Searching nitrogen-doped crystals for one with the wanted substitution energy

I looked for one of 11 nitrogen-doped crystals with a substitution energy of 4.35 eV within 0.10 eV, calculating the candidates one by one with MACE-MPA-0+D3(BJ) in MACE.

Earlier calculations already give us the change in volume per atom for every candidate, listed here:

```
candidate  crystal structure                                                              defect  change in volume (%)
Cs4SnS4                P-43m                                           N-doped, cell of 36 atoms                  1.73
HfTi3O8                 C222                                           N-doped, cell of 36 atoms                 -0.02
Ga4Se3S                 P3m1                                           N-doped, cell of 32 atoms                 -1.31
HfSi2SnO8               Cmm2                                           N-doped, cell of 24 atoms                  0.71
GaIn7As8                Pmm2                                           N-doped, cell of 32 atoms                 -3.86
RbLaTiO4                I4mm                                           N-doped, cell of 35 atoms                  0.73
Na3InP2O8               C2/m                                           N-doped, cell of 42 atoms                  0.28
MgCO3                   R-3c                                           N-doped, cell of 30 atoms                  1.25
Mo4Se5S3                P3m1                                           N-doped, cell of 36 atoms                 -0.96
TaNbO5                Pmn2_1                                           N-doped, cell of 28 atoms                  0.26
MgO                   I4/mmm  N-doped, +0.8% biaxial strain in the (001) plane, cell of 54 atoms                  0.22
```

Past results for nitrogen-doped crystals show the change in volume per atom and substitution energy rising together for the most part, with a larger change in volume per atom generally meaning a higher substitution energy. That shaped the order of the search. N-doped HfTi3O8 was calculated first and gave a substitution energy of 4.07 eV. With the result too low, I turned to N-doped TaNbO5, which has a larger change in volume per atom (0.26 %), and obtained 4.13 eV. Since the result is below the target, I picked N-doped HfSi2SnO8, whose change in volume per atom is larger, at 0.71 %. It came out at 4.82 eV. Drawing a straight line through the two latest results gives about 0.40 % for the change in volume per atom. N-doped Na3InP2O8, at 0.28 %, is the nearest of the remaining crystals, and its result was 4.63 eV. I've come to the end of the search without finding a match. Going by the results so far and the rule we've been searching by, the crystal we want should have a change in volume per atom between 0.26 % and 0.28 %, but none of the candidates I haven't yet tried falls in that range. Over four runs in all, the nearest I got was N-doped TaNbO5, at 4.13 eV.